**Finding the pressure that gives WMo (R-3m) a chosen mean nearest-neighbour distance**

We want to know the pressure at which WMo (R-3m) has a mean nearest-neighbour distance of 2.6724 Å, to within 0.0010 Å. The runs below were done with PBEsol in Quantum ESPRESSO. Results can be looked up for the settings 0, 3, 6 and 9 GPa, but not for any intermediate setting.

We start at 0 GPa, which gives 2.6961 Å. At this point the result is too high. It is known that pressure usually brings the atoms closer together. The search therefore continues with 6 GPa, and the value becomes 2.6803 Å. Drawing a straight line through the last two results, we expect the target at about 9.0 GPa. The run at 9 GPa, the nearest setting we can use, gives 2.6728 Å. This is within the tolerance, so the search stops here.